To find a crystal among 12 crystals that contain sodium with an effective hole mass of 0.35 mₑ (within 0.07 mₑ), I calculated candidates one at a time using PBE in the unnamed plane-wave code.

The table below lists the band gap of each candidate, as known from earlier calculations.

| candidate | band gap (eV) |
|---|---|
| Na4LiH5 (I4/mmm) | 3.65 |
| NaSrLaTi4PbO12 (P-42m) | 1.73 |
| Na4CaTe2Cl2 (I4/mmm) | 1.11 |
| NaLiNbSbO6 (R3) | 2.64 |
| NaLiTa2O6 (R32) | 3.00 |
| Na3SI (Pm-3m) | 2.49 |
| Na3AuI4 (R-3m) | 1.43 |
| NaLiSb2Se4 (P2_1/m) | 0.33 |
| Na3NbSe4 (I-43m) | 1.29 |
| Na2TaAsO6 (R-3) | 2.38 |
| Na3PSe2S2 (Fmm2) | 1.60 |
| Na4MgTe2BrCl (I4mm) | 0.58 |

Among crystals that contain sodium, a larger band gap mostly goes with a larger effective hole mass, at least in earlier results. That is a useful guide here.

1. I began with Na3AuI4 and got an effective hole mass of 0.96 mₑ.
2. Since the result is above the target, I picked Na4CaTe2Cl2, with a smaller band gap of 1.11 eV, and got 0.63 mₑ.
3. A straight line through the last two results puts the target at a band gap of about 0.84 eV. Of those left, Na4MgTe2BrCl comes nearest (0.58 eV), and it gives 0.54 mₑ.
4. That is too high, so a crystal with a smaller band gap comes next: NaLiSb2Se4, whose band gap is 0.33 eV. It gives 0.40 mₑ.

It falls within the tolerance, so the crystal has been found.